Adjusting pressure to reach a target mean nearest-neighbour distance for CuAsBr4 (C2/m)

Using MACE-MPA-0+D3(BJ) in MACE, I search for the pressure that gives CuAsBr4 (C2/m) a mean nearest-neighbour distance of 2.6315 Å, with a tolerance of 0.0006 Å. Runs are possible at 0, 0.5, 1 and 1.5 GPa, and at no settings outside this list.

The run at 0 GPa comes first and gives 2.6340 Å. At this point the result was too high. It is known that pressure usually brings the atoms closer together, so the next run used 1 GPa and gave 2.6266 Å. Drawing a straight line through the last two points, I expect the target at about 0.34 GPa. The run at 0.5 GPa, the nearest setting, gives 2.6316 Å. The search is complete after three runs, as the result falls within the tolerance.

I collect all of the runs in the following table, in the order in which they were made.

| pressure (GPa) | mean nearest-neighbour distance (Å) |
|---|---|
| 0 | 2.6340 |
| 1 | 2.6266 |
| 0.5 | 2.6316 |